### Screening films that contain copper for a required work function

We look among 11 films that contain copper for one with a work function of 4.648 eV, to within 0.030 eV. Each candidate is calculated separately with PBE in the unnamed plane-wave code. From earlier calculations, the mean nearest-neighbour distance of each candidate is already known:

```
candidate,crystal structure,film,mean nearest-neighbour distance (Å)
AlCu3(110),Fm-3m,4.1 Å,2.54
CuAsS(010),Pnma,3.8 Å,2.23
Cu2TeSe(11-20),P-6m2,6.1 Å,2.43
Co9Cu(010),Amm2,12.5 Å,2.44
InCu2Sb(11-20),P-6m2,6.3 Å,2.59
CuBi(11-20),NiAs type,8.8 Å,2.66
CuAuSn2(11-20),P-6m2,8.6 Å,2.66
Al4Cu3(100),C2/m,13.1 Å,2.59
Al2CoCu(110),P4/mmm,8.2 Å,2.47
Al4CuIr(11-20),R-3m,8.3 Å,2.48
Al2NiCu(010),Cm,4.4 Å,2.46
```

Among films that contain copper, a larger mean nearest-neighbour distance has mostly gone with a smaller work function in earlier results, and this guides which candidate to try next. We start with InCu2Sb(11-20). It gives 4.515 eV. The result falls short, so we pick AlCu3(110), with a smaller mean nearest-neighbour distance of 2.54 Å. Its result is 4.655 eV. This is close enough to the target, and the search among the candidates ends here after two runs.